The question here is at which biaxial strain in the (0001) plane the maximum zone-centre phonon frequency without LO shift of Rh2O3 (R-3c) reaches 569.78 cm⁻¹, within 2.00 cm⁻¹. We'll answer it with PBE calculations in VASP 6.6.1. Keep in mind that the choices are 0, +1, +2 and +3 %. We can't do a run at any other setting.

Starting at 0 %, we get 591.61 cm⁻¹. Here the first run already used the outermost setting and landed too high. With only one side left to try, we take +1 %, and the result is 580.92 cm⁻¹. The linear estimate from the last two runs puts the target at about +2.0 %. At +2 %, the nearest option, we get 569.45 cm⁻¹. That lands inside the tolerance around the target of 569.78 cm⁻¹, so we stop.